**Tuning the mean nearest-neighbour distance of Ba3Al2Si2 (Immm): a search over biaxial strain in the (100) plane**

At which biaxial strain in the (100) plane does the mean nearest-neighbour distance of Ba3Al2Si2 (Immm) come to 2.962 Å, within 0.003 Å? Calculations with PBE, run in SIESTA, are used to find out. Runs can be carried out at -3, -1.5, 0, +1.5 and +3 %, and nowhere in between.

Starting at 0 %, the result is 2.978 Å. At this stage the result is too high. It is known that stretching a crystal usually moves its atoms apart, so the search moved to -1.5 %, which gave 2.963 Å. The result is within the tolerance, and no further runs are needed.